At which pressure does the Fermi velocity of W (bcc) reach 8.224 ×10⁵ m/s, within 0.040 ×10⁵ m/s? This is answered here by calculations with PBE in VASP. The runs were limited to 0, 5, 10 and 20 GPa, and any answer has to be chosen from among these settings.

The first run, at 10 GPa, gives 8.094 ×10⁵ m/s. The value is below the target. One run alone does not show the direction, so we try 0 GPa next and obtain 7.851 ×10⁵ m/s. The last two results, joined by a straight line, reach the target at about 15.3 GPa. Taking the nearest available setting, 20 GPa, gives 8.313 ×10⁵ m/s. Here the target falls in a gap. The results for the neighbouring settings 10 GPa and 20 GPa lie on either side of 8.224 ×10⁵ m/s, and neither is within the tolerance. The nearest is 20 GPa, which gives 8.313 ×10⁵ m/s. A linear estimate between the two places the target at roughly 15.9 GPa.

All runs discussed so far are collected in the following table, in the order they were made.

```
pressure (GPa)  mean Fermi velocity (×10⁵ m/s)
10                                       8.094
0                                        7.851
20                                       8.313
```